### Share of Ag replaced by Au as a means of fixing the distance to the site's neighbours of Ag (R-3m)

This experiment determines, with PBEsol in VASP 6.6.1, the share of Ag replaced by Au at which Ag (R-3m) has a distance to the site's neighbours within 0.0004 Å of 2.8665 Å. The available settings are limited to 0, 3.7, 8.33 and 16.67 %, and each run uses one of these.

First setting: 3.7 %. Result: 2.8673 Å.

With the result above the target and only one point available, a probe at 16.67 % follows and yields 2.8756 Å.

This moved away from the target. Going to the other side, at 0 %, gives 2.8663 Å.

The value is within the tolerance, which ends the search after three runs.

By interpolation between the runs, the setting for exactly 2.8665 Å is about 0.74 %.